## Crystals of space group Pm-3m screened for Debye temperature

Among 14 crystals of space group Pm-3m, I searched for one with a Debye temperature of 189.98 K, within 20.00 K. The calculations used SevenNet-0 in SevenNet 0.13.0, one candidate per run. From earlier calculations we have the volume per atom for each candidate:

<table>
<tr><th>candidate</th><th>volume per atom (Å³)</th></tr>
<tr><td>Ba3SiO</td><td>32.6</td></tr>
<tr><td>Ba3InO</td><td>34.1</td></tr>
<tr><td>Ca3GeAs</td><td>33.6</td></tr>
<tr><td>Sr3InO</td><td>28.3</td></tr>
<tr><td>Al4As3P</td><td>18.1</td></tr>
<tr><td>Lu3PbS4</td><td>21.5</td></tr>
<tr><td>Sr3PbO4</td><td>17.8</td></tr>
<tr><td>TaNb3C4</td><td>11.4</td></tr>
<tr><td>Sn4As3P</td><td>24.0</td></tr>
<tr><td>Ca3InO</td><td>23.1</td></tr>
<tr><td>Mg3ZnSe4</td><td>20.7</td></tr>
<tr><td>LaLu3S4</td><td>21.0</td></tr>
<tr><td>ScAl3N4</td><td>9.3</td></tr>
<tr><td>ZnCo3C</td><td>10.5</td></tr>
</table>

Earlier results tell us something about crystals of space group Pm-3m. When the volume per atom is larger, the Debye temperature is mostly lower. I relied on that.

I started with Al4As3P, which gives 389.67 K. The value is too high. Next came Sn4As3P, with a larger volume per atom of 24.0 Å³. That gives 239.37 K. A straight line through the last two results puts the target at a volume per atom of about 25.9 Å³. Sr3InO comes nearest among those left, at 28.3 Å³. It gives 244.21 K. With Sr3InO, the rule of thumb failed. Other factors besides volume per atom matter here. Since the value was too high, Ca3GeAs was calculated next, as its volume per atom of 33.6 Å³ was larger. The result was 247.00 K. The rule of thumb doesn't hold for Ca3GeAs. Its result moved away from the target, so volume per atom is not the whole story. We are above the target. We pick a crystal with a larger volume per atom. That is Ba3InO, with 34.1 Å³, and it gives 174.55 K. That matches the target of 189.98 K. The search ends with this crystal, after five runs.